# Screening crystals of space group P-3m1 by elastic constant C33

Using LDA in Quantum ESPRESSO, we calculate the elastic constant C33 of 8 crystals of space group P-3m1 one at a time until one lies within 20.0 GPa of 140.3 GPa.

The following table gives the formation energy of the candidates, taken from earlier calculations.

```
candidate  formation energy (eV/atom)
SrIn2H2                       -0.4152
ScGaCu2O4                     -2.0982
Cd3Pd2                        -0.2874
ScAlCu2O4                     -2.4472
CdPb2S3                       -0.6050
Sn3TeSe2                      -0.3817
ScInCu2O4                     -2.0115
MgPb2S3                       -0.8945
```

Earlier results for crystals of space group P-3m1 show that those with a higher formation energy mostly have a lower elastic constant C33. This guides the choice of the next candidate.

1. First we calculate SrIn2H2: the elastic constant C33 is 51.5 GPa.
2. This is too low, so the next candidate has a lower formation energy: MgPb2S3, with -0.8945 eV/atom. It gives 111.1 GPa.
3. The result falls short of the target. We pick a crystal with a lower formation energy, ScGaCu2O4 at -2.0982 eV/atom, and obtain 478.8 GPa.
4. The result exceeds the target. We pick a crystal with a higher formation energy, ScInCu2O4 at -2.0115 eV/atom, and obtain 396.9 GPa.

The earlier results narrow the wanted formation energy to the range from -2.0115 eV/atom to -0.8945 eV/atom. None of the candidates not yet computed lies inside it, so the search stops here. The result closest to 140.3 GPa was that of MgPb2S3, 111.1 GPa.